# Search among crystals of two elements for a given minimum optical phonon frequency

Among 12 crystals of two elements, one is sought whose minimum optical phonon frequency lies within 6.00 cm⁻¹ of 468.80 cm⁻¹. The minimum optical phonon frequency is obtained candidate by candidate from PBE calculations in the unnamed code. The table below lists the bulk modulus for each candidate, taken from earlier calculations.

```
candidate,structure,bulk modulus (GPa)
TiO2,C2/m,179
V2Mo,cubic Laves,212
BN,wurtzite,371
La2Pb,P6_3/mmc,44
Si5Sn,Amm2,75
SiC,R-3m,191
NbP,I4_1md,188
Cr7W6,R-3m,283
Al9Ru2,P2_1/c,99
TiNb,Cmmm,138
Ca3Mg2,P4/mbm,23
Sc3Ru2,P6_3/m,103
```

Within crystals of two elements, earlier work shows that a higher minimum optical phonon frequency is mostly found together with a higher bulk modulus, and candidates are chosen accordingly.

Starting with SiC, one obtains 199.14 cm⁻¹. The result falls short of the target. The next candidate is therefore BN, whose bulk modulus is higher at 371 GPa, and it yields 471.81 cm⁻¹. That result is within the tolerance, and this crystal is therefore the one sought.